This entry looks for the strain along [110] under uniaxial stress at which Ge3N4 (Fd-3m) has a mean nearest-neighbour distance of 1.9494 Å, within 0.0005 Å. The runs use PBE in GPAW. The settings that can be computed are -1, 0, +1 and +2 %.

The first calculation is done at 0 %. It gives 1.9480 Å.
The last result was too low. The choice of the next setting follows from the fact that stretching a crystal usually moves its atoms apart. That setting is +2 %. It yields 1.9509 Å.
A linear estimate from the last two runs puts the target near +1.0 %. The run is made at +1 %, the closest available setting. The result is 1.9494 Å.
The result meets the target within the tolerance. No further runs are needed.

The following table collects the runs discussed above, from first to last.

| strain (%) | mean nearest-neighbour distance (Å) |
|---|---|
| 0 | 1.9480 |
| 2 | 1.9509 |
| 1 | 1.9494 |